For SiGe (zinc blende) we ask which share of Si replaced by Sn gives a Young's modulus of 65.39 GPa within 3.00 GPa. The answer comes from a series of PET-OMat-S calculations carried out in UPET 0.3.1. Our choice is restricted to 0, 25, 50, 75 and 100 %, because these are the only settings at which a run can be done.

We begin with 75 %, which gives 75.82 GPa. Too high. With only one point we do not yet know which way to move, so we run at 50 % and get 86.58 GPa.

A linear estimate from the last two runs puts the target near 99 %. We run at 100 %, the closest available setting, and get 66.96 GPa. With this, we are within the tolerance of the target, and no further runs are needed.